At what biaxial strain in the (100) plane is the mean nearest-neighbour distance of Ga3In2As2P3 (Cm) equal to 2.416 Å, within 0.001 Å? PBE calculations in VASP give the answer. The search is limited to -2.25, -1.5, -0.75 and 0 %, as runs at other settings are not possible.

A run at 0 % yields 2.442 Å. So far the result is too high. Because stretching a crystal usually moves its atoms apart, the search moves to −0.75 %, which gives 2.434 Å. By a straight line through the last two points, the target lies at about −2.44 %. −2.25 % is the nearest setting and gives 2.416 Å. Close enough to the target. Search finished after three runs.

For reference, the runs above are listed here in the order they were done.

| strain (%) | mean nearest-neighbour distance (Å) |
|---|---|
| 0 | 2.442 |
| −0.75 | 2.434 |
| −2.25 | 2.416 |